## Searching sheets that contain germanium for a given electron affinity

Take 14 sheets that contain germanium. We're looking for an electron affinity of 4.04 eV, to within 0.06 eV. We compute one candidate at a time, with rVV10 in the unnamed plane-wave code.

First, the band gap of each candidate. These come from earlier calculations.

\begin{tabular}{lrr}
\hline
candidate & form & band gap (eV) \\
\hline
GeSnBi4Te8 & single layer & 0.67 \\
GeSe & 4 layers & 0.96 \\
TiGeO3 & single layer & 2.03 \\
GeSnF4 & single layer & 3.91 \\
GeSnBi4S8 & 2 layers & 0.65 \\
GeSnSb4Se8 & single layer & 0.41 \\
InGeTe3 & 2 layers & 0.47 \\
HfTiGe2Te8 & 2 layers & 0.35 \\
Sc2Ge2Se5 & 2 layers & 0.93 \\
Cr2SiGeSe6 & single layer & 0.88 \\
Ge3SnI8 & 2 layers & 1.78 \\
Ge2BrN & 2 layers & 1.05 \\
GeS & 3 layers & 1.51 \\
GePbI2Br2 & 2 layers & 1.95 \\
\hline
\end{tabular}

In sheets that contain germanium, earlier results link the two the other way round. A larger band gap mostly means a smaller electron affinity. We let that steer the choice.

Start with Ge2BrN. It comes out at 4.61 eV.

The value is too high, so we move to a larger band gap. We take Ge3SnI8 (1.78 eV) and get 4.08 eV.

That matches 4.04 eV. This is the one. It took two runs.